# Screening of crystals that contain arsenic for a target maximum zone-centre phonon frequency without LO shift

Calculations with HSE06 in the unnamed code were performed for one candidate at a time, to identify which of 9 crystals that contain arsenic has a maximum zone-centre phonon frequency without LO shift of 392.72 cm⁻¹ within 20.00 cm⁻¹.

The table below lists the mean nearest-neighbour distance of each candidate as known from earlier calculations.

```
candidate	mean nearest-neighbour distance (Å)
Cd2Si2AsP3 (C2)	2.3446
Fe3As (Cu3Au type)	2.6447
Cu3AsS4 (P-43m)	2.2572
AlB3As3N (P3m1)	1.9519
MgSnAsP (R3m)	2.5127
As2SeO2 (I4/mmm)	2.2742
B2AsN (P-4m2)	1.7716
Lu2BiAs (P4/nmm)	2.7908
CdSiAs2 (I-42d)	2.4372
```

For crystals that contain arsenic, earlier results indicate that the maximum zone-centre phonon frequency without LO shift tends to be lower when the mean nearest-neighbour distance is larger. This was used to select the next candidate.

For As2SeO2, the first candidate, the calculated maximum zone-centre phonon frequency without LO shift is 463.75 cm⁻¹. Since the value exceeds the target, CdSiAs2 was taken next because of its larger mean nearest-neighbour distance of 2.4372 Å. The result is 395.18 cm⁻¹. This crystal meets the criterion, and the search stops here.